Screening crystals that contain magnesium by formation energy

Question: which of 9 crystals that contain magnesium has a formation energy of -2.579 eV/atom, within 0.080 eV/atom? The formation energy is calculated with PBE in CP2K 2026.2, one candidate at a time.

Already known for every candidate is its mean atomic mass:

<table>
<tr><th>candidate</th><th>structure</th><th>mean atomic mass (u)</th></tr>
<tr><td>BaSr2MgSi2O8</td><td>P-3m1</td><td>37.2</td></tr>
<tr><td>Mg2Zn2CdO5</td><td>Cm</td><td>37.2</td></tr>
<tr><td>Sr4MgZnB4O12</td><td>C2/m</td><td>30.7</td></tr>
<tr><td>MgTaZnRe</td><td>F-43m</td><td>114.2</td></tr>
<tr><td>MgCdTe2</td><td>P3m1</td><td>98.0</td></tr>
<tr><td>MgCdCo4O8</td><td>F-43m</td><td>35.7</td></tr>
<tr><td>Mg4HfGeO8</td><td>P3m1</td><td>34.0</td></tr>
<tr><td>MgSn2PbO6</td><td>P4/mmm</td><td>56.5</td></tr>
<tr><td>MgZn3Se4</td><td>I-42m</td><td>67.0</td></tr>
</table>

In earlier results for crystals that contain magnesium, mean atomic masses and formation energies mostly rise together. A higher mean atomic mass thus suggests a higher formation energy. MgZn3Se4 is calculated first and gives -0.845 eV/atom. Since the value is too high, the next candidate has a lower mean atomic mass: Sr4MgZnB4O12, with 30.7 u. Result: -2.633 eV/atom. This crystal meets the target -2.579 eV/atom, and the search ends.